## Finding a target density of states near the Fermi level among films that contain platinum

The goal is a crystal with a density of states near the Fermi level of 0.28 states/eV per atom. A deviation of up to 0.04 states/eV per atom is accepted. There are 13 films that contain platinum to choose from. We calculate them one by one with PBEsol in GPAW. Earlier calculations provide the mean nearest-neighbour distance for each candidate, as listed in the table.

\begin{tabular}{lrrr}
\hline
candidate & crystal structure & film & mean nearest-neighbour distance (Å) \\
\hline
Pt4Si2GeSn(001) & – & 7 Å, Sn at the surface & 2.43 \\
Pt2SiGe(110) & P4mm & 7.3 Å & 2.47 \\
TiPtGe2(010) & Pmc2\_1 & 19.3 Å & 2.53 \\
CrPtSb2(10-10) & P-3m1 & 7.1 Å & 2.68 \\
Ta3Pt2Si2Ge2(001) & – & 13 Å, Pt at the surface & 2.61 \\
PtSn4(001) & Ccce & 6.4 Å & 2.64 \\
GaIn3Pt2(111) & – & 15 Å, Ga at the surface & 2.71 \\
Pd2Pt(0001) & P-3m1 & 13.5 Å & 2.74 \\
Al3Ni2Pt(010) & Cmmm & 6.2 Å & 2.50 \\
PtTe(10-11) & R-3m & 13.5 Å & 2.57 \\
Al3Pt2(10-10) & P-3m1 & 10.9 Å & 2.48 \\
BaPtAs(001) & P2\_13 & 6.7 Å & 2.66 \\
Zr4Zn2PdPt(110) & – & 10 Å, Pt at the surface & 2.79 \\
\hline
\end{tabular}

The choice follows a trend seen in earlier results for films that contain platinum. Those with a larger mean nearest-neighbour distance mostly have a higher density of states near the Fermi level. We start with PtSn4(001). The calculated density of states near the Fermi level is 0.50 states/eV per atom. The value exceeds the target. A smaller mean nearest-neighbour distance is called for. PtTe(10-11) has 2.57 Å and gives 0.54 states/eV per atom. The calculation for PtTe(10-11) moved away from the target. So the rule based on the mean nearest-neighbour distance does not always hold. The search proceeds. Since the result is too high, Al3Ni2Pt(010) comes next. Its mean nearest-neighbour distance of 2.50 Å is smaller. The calculation gives 0.43 states/eV per atom. Since the result is too high, Pt2SiGe(110) comes next. Its mean nearest-neighbour distance of 2.47 Å is smaller. The calculation gives 0.27 states/eV per atom. The crystal matches the target within the tolerance. The search ends.